The task is to find the pressure that brings the lattice parameter b of TaVS5 (Pm) to 3.4629 Å, within 0.0400 Å. Each run uses LDA in VASP. Runs are possible at 0, 2.5, 5, 7.5 and 10 GPa only.

The initial setting is 2.5 GPa, and the result is 3.9831 Å.

The current value is too high. It is known that pressure usually shortens the lattice parameters. This points the search to 5 GPa, and the run there gives 3.7380 Å.

The last two runs, joined by a straight line, point to about 7.8 GPa. The search takes 7.5 GPa, the nearest available, and obtains 3.4836 Å.

The search stops at 7.5 GPa, which gives 3.4836 Å and so meets the target. It needed three runs.